Calculations with HSE06 (VASP 6.6.1) were used to establish which biaxial strain in the (110) plane brings the band gap of MgZnO2 (P4/mmm) to 3.359 eV, with a tolerance of 0.010 eV. Structural relaxation had been carried out separately with PBEsol, prior to the calculations reported here. Runs are restricted to 0, +0.8, +1.6 and +2.4 %.

A value of 3.434 eV is obtained in the first run, at 0 %. At the outermost setting the value already exceeded the target, which leaves settings on one side only. Of these, +0.8 % is run next, with a result of 3.388 eV. Joining the last two runs by a straight line gives an estimate of about +1.30 %, and the closest setting that can be used, +1.6 %, gives 3.313 eV. No available setting meets the target. Between the neighbouring settings +0.8 % and +1.6 % the results bracket 3.359 eV, but both lie outside the tolerance. Linear interpolation gives about +1.11 % for the target, and the closest result is that of +0.8 %, at 3.388 eV.